The search covers 9 crystals that contain sulfur, with the goal of a mean nearest-neighbour distance of 2.7386 Å within 0.0200 Å. One candidate at a time is calculated with PBE, run in the unnamed code.

For all candidates, the mean atomic mass is known in advance, as shown below.

| candidate | structure | mean atomic mass (u) |
|---|---|---|
| Cd2Hg2SeS3 | P3m1 | 100.1 |
| Ga2TeS2 | P1 | 66.2 |
| NaLuSeS | I4_1md | 77.2 |
| Mn3TeS2 | P3m1 | 59.4 |
| ZnCd2S3 | Imm2 | 64.4 |
| Sn2Pb2Se3S | I4/mmm | 115.1 |
| Mg3CdSeS3 | Amm2 | 45.1 |
| Zr3Te2S | R32 | 93.5 |
| Mg2ZnCdS4 | Pm | 44.3 |

Earlier results for crystals that contain sulfur show that those with a higher mean atomic mass mostly have a larger mean nearest-neighbour distance. This trend guides the choice of the next candidate.

The first candidate is Mn3TeS2, and its mean nearest-neighbour distance comes out as 2.4712 Å. The value is below the target. The next candidate therefore has a higher mean atomic mass: Zr3Te2S, at 93.5 u, gives 2.8159 Å. As the result exceeds the target, we turn to a crystal with a lower mean atomic mass, namely NaLuSeS (77.2 u), which yields 2.7319 Å. This crystal meets the requirement, and the search is complete after three runs.